Worked example: which of the crystals of space group P4/mmm has the wanted elastic constant C44

We are given 10 crystals of space group P4/mmm. We look for one whose elastic constant C44 equals 208.36 GPa to within 8.00 GPa. Each candidate is calculated separately with LDA in CP2K. We already know the formation energy for every candidate from earlier calculations. They are collected in the following table.

```
candidate	formation energy (eV/atom)
ScInN2	-1.137
ScAlN2	-1.856
TiVCN	-1.272
GaInSe2	-0.425
ScGaN2	-1.290
YScAs2	-1.536
YScN2	-2.196
GaInS2	-0.552
In2TeSe	-0.145
YScP2	-1.641
```

Among crystals of space group P4/mmm, a higher formation energy mostly goes with a lower elastic constant C44. This is known from earlier results. It helps us choose the next candidate.

Step 1: calculate ScInN2. The result is 133.01 GPa.

The last result lies below the target. We pick ScAlN2, since its formation energy of -1.856 eV/atom is lower. Its result is 212.86 GPa.

This is within the tolerance. So this crystal is the one we were looking for.